# Finding the biaxial strain in the (111) plane that gives AlAs (zinc blende) a specified density

This problem asks for the biaxial strain in the (111) plane that brings the density of AlAs (zinc blende) to 3.72 g/cm³, within 0.01 g/cm³. Each run is a PBEsol calculation in Quantum ESPRESSO 7.5. Runs are possible at -1, -0.5, 0, +0.5 and +1 %, and at no intermediate or other setting.

The initial calculation at 0 % yields 3.69 g/cm³. The current value is too low. It is known that stretching a crystal usually lowers its density, so the search continues with -1 %, which yields 3.75 g/cm³. Drawing a straight line through the last two points puts the target near -0.50 %. The next run is therefore made at -0.5 %, the nearest available setting, and gives 3.72 g/cm³. This is within the tolerance, and the search ends here.

The following table records each of the runs described above, in the order in which they were made.

| strain (%) | density (g/cm³) |
|---|---|
| 0 | 3.69 |
| -1 | 3.75 |
| -0.5 | 3.72 |